Setting the strain along [001] under uniaxial stress for a given extinction coefficient at 589 nm of MgPbP2 (I-42d)

This page records a search for the strain along [001] under uniaxial stress that gives MgPbP2 (I-42d) an extinction coefficient at 589 nm of 1.050, within 0.020. All runs were made with r2SCAN (shifted to the r2SCANh gap) in VASP. No settings other than 0, +0.8, +1.6 and +2.4 % are accessible for the runs.

The first run is made at 0 %, and 0.854 is obtained. Too low a value was returned by the first run, made at an extreme setting. This left settings on a single side, of which +1.6 % was taken next. It gave 1.044. The target of 1.050 is reached within the tolerance. No further settings were tried.